The formation energy of Sc3Ga2InN6 (Cm) should come to -0.79 eV/atom, within 0.01 eV/atom. The question is which share of Sc replaced by Y achieves this. Runs with PET-OMat-S in UPET are used to find out. The search is limited to 0, 33.3, 66.7 and 100 %. Runs cannot be made at any other setting.

The first run is at 66.7 %. It gives -0.82 eV/atom. Too low so far. To find the direction, the next run is at 33.3 %. The result is -0.85 eV/atom. The target lies the other way. The next setting is 100 %. It yields -0.79 eV/atom. The target is met at 100 %, with -0.79 eV/atom. In all, three runs were made.

The following table gathers every run from the text. Each appears in the order it was made.

| share replaced (%) | formation energy (eV/atom) |
|---|---|
| 66.7 | -0.82 |
| 33.3 | -0.85 |
| 100 | -0.79 |